### Finding a crystal with a chosen effective electron mass among crystals of three elements

Which of these 12 crystals of three elements has an effective electron mass of 0.185 mₑ, within 0.010 mₑ? We calculate the effective electron mass with LDA in CP2K, one candidate at a time. Before these calculations, the structures had been relaxed with r2SCAN, which is not the method used for the values here.

The table below lists the band gap of each candidate, taken from earlier calculations.

| candidate | band gap (eV) |
|---|---|
| Al5InP6 (P3m1) | 1.288 |
| K2SnF6 (Fm-3m) | 5.289 |
| Si3Sn3N8 (Pm) | 1.653 |
| Al4SbAs3 (Pmm2) | 0.886 |
| Na2Zn2O3 (P4_32_12) | 1.220 |
| TlBO3 (R-3c) | 0.660 |
| Al2Ga3N5 (I-4m2) | 2.592 |
| K2SnCl6 (Fm-3m) | 2.134 |
| Al7As6P (R3m) | 1.456 |
| Zn6Te5S (P-4m2) | 1.013 |
| BiIO (Pnma) | 1.709 |
| Al4CO4 (Cmc2_1) | 3.918 |

We can use what is known about crystals of three elements. In earlier results, those with a larger band gap mostly had a larger effective electron mass, and we choose the next candidate accordingly.

1. The search starts at Si3Sn3N8, and the effective electron mass we obtain is 0.325 mₑ.
2. That is too high, so we turn to a crystal with a smaller band gap: Al4SbAs3, with 0.886 eV. It gives 0.188 mₑ.

This result agrees with 0.185 mₑ within the tolerance, and the search ends with this crystal after two runs.